## Selecting a crystal with a prescribed density from crystals of space group R3m

Which of 11 crystals of space group R3m has a density of 7.830 g/cm³, within 0.200 g/cm³? The density is calculated with r2SCAN in the unnamed code for one candidate at a time.

The table below lists each candidate together with its mean atomic mass, which is known beforehand.

```
candidate   mean atomic mass (u)
ZnCdSeS                       72
Si3SnO8                       28
Cd2TeS                        96
B7Sb2As2P3                    40
Sc3HfCu8                      68
ZnBe3Te2S2                    51
GaCdSbTe                     108
BaZnGaPt                     117
SrNb3O6                       46
SnGeSiC                       58
Al2Ga3SbP4                    51
```

The choice of candidates is guided by earlier results for crystals of space group R3m, in which a higher mean atomic mass mostly coincides with a higher density.

First, Al2Ga3SbP4 is calculated, giving a density of 3.850 g/cm³. The result lies below the target. The search therefore moves to BaZnGaPt, whose mean atomic mass is higher at 117 u, and obtains 7.933 g/cm³. This crystal matches the target 7.830 g/cm³, so the search stops here after two runs.